The task is to find a pressure for Si5GeC6 (P3m1). At that pressure, the density should be 3.498 g/cm³, within 0.007 g/cm³. Calculations with GFN1-xTB in tblite answer this. The settings at which a calculation may be performed are restricted to 0, 2, 4 and 6 GPa.

The first result is 3.446 g/cm³. It comes from the run at 0 GPa.

So far the result was too low. It is known that pressure raises the density. That pointed to 2 GPa as the next setting. The run gave 3.480 g/cm³.

The result came closer to the target. The next run moves further, to 4 GPa. It yields 3.514 g/cm³.

No setting meets the target of 3.498 g/cm³. The target lies between the results for 2 GPa and 4 GPa. These two settings are neighbours. Neither result is within the tolerance. The closest is 4 GPa, at 3.514 g/cm³. A straight line between the two results reaches 3.498 g/cm³ at about 3.1 GPa.

The next table gathers the runs. Each row is one run, in the order it was made.

```
pressure (GPa)  density (g/cm³)
0                         3.446
2                         3.480
4                         3.514
```